At which pressure does the change in volume per atom of GeBi2Te2S2 (I-4m2) reach -3.670 %, within 0.400 %? Calculations with PBEsol in VASP are used to answer this question. Calculations are available only at the following settings: 2, 4, 6 and 8 GPa.

At 4 GPa, the starting point, the calculation returns -6.635 %. Too low, then, though one run cannot tell which way to adjust. A second run at 8 GPa produces -11.549 %. A straight line through the previous two results meets the target at approximately 1.6 GPa. Running at the nearest available setting, 2 GPa, gives -3.604 %. This meets the target within the tolerance, and three runs were needed in all.

The table below lists every run described above, in the order in which the runs were carried out.

```
pressure (GPa)  change in volume (%)
4                             -6.635
8                            -11.549
2                             -3.604
```